Which of these 11 films with (110) faces that contain oxygen reaches a minimum direct gap of 2.445 eV, within 0.100 eV? Candidates are calculated singly with PBEsol in Quantum ESPRESSO.

From earlier calculations, the candidates have the following values of mean nearest-neighbour distance.

```
candidate       crystal structure    film  mean nearest-neighbour distance (Å)
BeO(110)                 P4_2/mnm  14.7 Å                                1.595
Mg2P2O7(110)                 C2/m   5.0 Å                                1.626
ZnBeO2(110)                 I-42d   7.5 Å                                1.677
LiInO2(110)              I4_1/amd   9.2 Å                                1.998
Ba2LiReO6(110)              Fm-3m   8.6 Å                                2.054
ScAsO4(110)              I4_1/amd   4.8 Å                                1.785
TiO2(110)                P4_2/mnm   6.5 Å                                1.846
HfSiO4(110)              I4_1/amd   7.0 Å                                1.721
Zn2CdO3(110)               I4/mmm   4.5 Å                                2.114
NaAgO(110)           half-Heusler   5.9 Å                                2.141
MgO(110)                rock salt   8.9 Å                                2.035
```

Guide: in earlier results for films with (110) faces that contain oxygen, the minimum direct gap is mostly smaller where the mean nearest-neighbour distance is larger.

We start with BeO(110): 5.477 eV. Since the value is too high, MgO(110) follows, its mean nearest-neighbour distance being larger at 2.035 Å. It yields 2.095 eV. A linear estimate places the target at about 1.989 Å in mean nearest-neighbour distance. Of the remaining crystals, LiInO2(110) (1.998 Å) is nearest. Result: 1.718 eV. LiInO2(110) goes the wrong way, contrary to the rule of thumb. So mean nearest-neighbour distance is not the whole story. We go on. Since the value is too low, ScAsO4(110) follows, its mean nearest-neighbour distance being smaller at 1.785 Å. It yields 3.258 eV. A straight line through the last two results puts the target at a mean nearest-neighbour distance of about 1.897 Å. Of the crystals left, TiO2(110) comes nearest (1.846 Å), and it gives 2.402 eV. This is the crystal sought, found after five runs.